Candidates are taken from 14 crystals that contain silicon and calculated one by one with GPAW at the HSE06@PBE level, until one has a band gap within 0.200 eV of 7.497 eV. Input structures: relaxed with PBEsol.

The candidates and their known mean atomic mass:

| candidate | structure | mean atomic mass (u) |
|---|---|---|
| Mg3ZnSiGeO8 | P3m1 | 26.21 |
| SiO2 | C222_1 | 20.03 |
| Si3PbO8 | C2 | 34.95 |
| SiGePb2O8 | P-4m2 | 53.59 |
| MgAg2SiS4 | I-4 | 49.55 |
| Si7Sn | I-42m | 39.41 |
| HfSi2Ge2SnN8 | P1 | 43.62 |
| ZrSi2GeO8 | Pm | 29.00 |
| SiGeO4 | P2_1/c | 27.45 |
| SiGeO4 | I-4m2 | 27.45 |
| Hf2SiGeO8 | Cmmm | 48.81 |
| BaHg2Si2S7 | Pc | 68.26 |
| SiGe | Pm | 50.36 |
| ZrSi2GeO8 | C2/m | 29.00 |

Earlier results for crystals that contain silicon show that those with a higher mean atomic mass mostly have a smaller band gap. This guides the choice of candidates.

1. The search starts with SiGeO4 (I-4m2), which gives 5.329 eV.
2. Below target. A candidate with a lower mean atomic mass is taken: SiO2, mean atomic mass = 20.03 u, giving 7.414 eV.

The result matches 7.497 eV, so this crystal is the one sought. The search ends after two runs.